Results of the band gap search over crystals of space group P6_3mc

Here is the search for a band gap of 0.8 eV, within 0.1 eV, among 9 crystals of space group P6_3mc. Each candidate was calculated in turn with r2SCAN in VASP. All structures had been relaxed beforehand with r2SCAN+D3(BJ). For guidance I had the mean atomic mass of all candidates already, as in this table.

| candidate | mean atomic mass (u) |
|---|---|
| SnS2 | 61 |
| SnO2 | 50 |
| PtTeSe | 134 |
| MoPI | 85 |
| GaInSeS | 74 |
| SnTe2 | 125 |
| SnSe2 | 92 |
| GePBr | 61 |
| MoTeSe | 101 |

The guide here was a trend from earlier results for crystals of space group P6_3mc, in which a higher mean atomic mass mostly comes with a smaller band gap.

The first candidate was SnO2, and its band gap came out as 2.4 eV. Too high, so I picked MoTeSe, whose mean atomic mass of 101 u is higher. Its result was 0.8 eV. That matches the target of 0.8 eV, so the search among the crystals ended here after two runs.